# A target volume per atom among crystals of space group Cmmm

Calculations with PBEsol, run in VASP 6.6.1, are used here to find which of 11 crystals of space group Cmmm has a volume per atom of 11.0 Å³, within a tolerance of 0.5 Å³, testing one candidate at a time.

The mean atomic mass of every candidate is already known and is listed in the table below.

```
candidate   mean atomic mass (u)
ZrTiSe4                    75.83
HfWO4                      71.05
W2SeS6O3                   57.25
AlTl                      115.68
TaMo3                     117.20
ZrSiO4                     30.55
Al4CoPtIr2                 93.30
Zr2NbRuN4                  54.06
Ni3PtGe4                   82.71
Mn2Co3Pt                   80.29
Al4NiRhRu2                 58.96
```

The choice of candidates is guided by what earlier results show for crystals of space group Cmmm: a higher mean atomic mass usually comes with a larger volume per atom.

1. The calculation for Mn2Co3Pt, the first candidate, gives 11.8 Å³.
2. The last result lies above the target, which calls for a lower mean atomic mass. The candidate ZrTiSe4, at 75.83 u, yields 23.9 Å³.
3. Contrary to what the mean atomic mass suggested, ZrTiSe4 takes the result further from the target. The rule of thumb has its limits, and we carry on. To bring the value down toward the target, we take ZrSiO4, with a lower mean atomic mass of 30.55 u. Its result is 10.3 Å³.
4. The last result lies below the target, which calls for a higher mean atomic mass. The candidate Zr2NbRuN4, at 54.06 u, yields 11.0 Å³.

This result is within the tolerance, and so this crystal is the answer to the search.